The task: among 9 crystals that contain germanium, find one with a volume per atom of 25.3 Å³, within 0.8 Å³. Each candidate takes a PBE calculation in GPAW, run one after another.

Here are the candidates with their known mean atomic mass:

| candidate | structure | mean atomic mass (u) |
|---|---|---|
| Ba2GeO4 | I4/mmm | 59 |
| GeSb2Te3Se | Imm2 | 111 |
| ZrSi5Ge3C3 | P3m1 | 40 |
| GeSnO4 | P-42_1m | 43 |
| Ge2BiSb3Te8 | C222 | 124 |
| Mg2SiGeN4 | Pc | 26 |
| SiGeO4 | P-3m1 | 27 |
| Ge5Sn7 | P3m1 | 100 |
| Ti2Pt2SiGe | R3m | 98 |

Earlier results show a rule for crystals that contain germanium: if the mean atomic mass is higher, the volume per atom is mostly larger too. The choice follows this rule.

1. Candidate one is GeSnO4, and its volume per atom is 11.1 Å³.
2. Too low. We pick a crystal with a higher mean atomic mass, Ge5Sn7 (100 u), and get 31.1 Å³.
3. That is too high, so the next crystal should have a lower mean atomic mass: Ba2GeO4, with 59 u. It gives 15.4 Å³.
4. This lies below the target. A crystal with a higher mean atomic mass comes next, namely Ti2Pt2SiGe (98 u), and the result is 17.5 Å³.

Here the search finds nothing. Going by the results and by the rule that guided the search, the mean atomic mass of the wanted crystal should lie between 98 u and 100 u. No untried candidate has a mean atomic mass in that range. Of all results, the one for Ge5Sn7 came closest, at 31.1 Å³.